A band gap of 0.68 eV, within 0.03 eV, is to be found among 10 crystals that contain selenium. Calculations with WC in PySCF are carried out for one candidate at a time. Prior to these calculations, the structures had been relaxed with rev-vdW-DF2.

The mean atomic mass of each candidate is already known and is listed in the table below.

| candidate | structure | mean atomic mass (u) |
|---|---|---|
| TaMoTe2Se2 | P3m1 | 115.0 |
| Ge2SeS | Cc | 64.1 |
| GeSe | Pnma | 75.8 |
| ZnPbSe2 | P-6m2 | 107.6 |
| Ge2SeS | Pmc2_1 | 64.1 |
| Ge2SeS | Pmn2_1 | 64.1 |
| PbSe | Cmcm | 143.1 |
| Ge4Se3S | Pm | 69.9 |
| Mo2TeSe2S | P3m1 | 84.9 |
| ZrWSnSe6 | P3m1 | 96.4 |

For crystals that contain selenium, a higher mean atomic mass has mostly been found to go with a smaller band gap in earlier results, and the choice of the next candidate is guided accordingly.

For the first candidate, Ge2SeS (Cc), the calculation gives 0.82 eV. This result is too high, so a crystal with a higher mean atomic mass is taken next: GeSe, with a mean atomic mass of 75.8 u. It gives 0.56 eV. If the last two results are joined by a straight line, the target corresponds to a mean atomic mass of about 70.4 u. Among the remaining crystals, Ge4Se3S, at 69.9 u, lies nearest. It yields 0.70 eV. The result lies within the tolerance of the target, so this is the crystal that was looked for, and the search is concluded after three runs.